Finding the thickness of a film with (010) faces that gives AlIn2N3 (Imm2) a desired electron affinity

At which thickness of a film with (010) faces does the electron affinity of AlIn2N3 (Imm2) come to 4.462 eV, within a tolerance of 0.010 eV? To answer this, a series of revTPSS calculations was run in VASP 6.6.1. The crystal structures used in these calculations had previously been relaxed with PBEsol. Calculations are available only at 5.1, 10.2, 15.2 and 20.3 Å, so the answer can be given only in terms of these settings.

Starting at 20.3 Å, the first run returns 4.509 eV. With the first run at one end of the range producing a value that was too high, only settings lying on one side were left to examine. Of these, 15.2 Å came next, and the result was 4.461 eV. This falls within the tolerance around the target of 4.462 eV, so the search closes after two runs.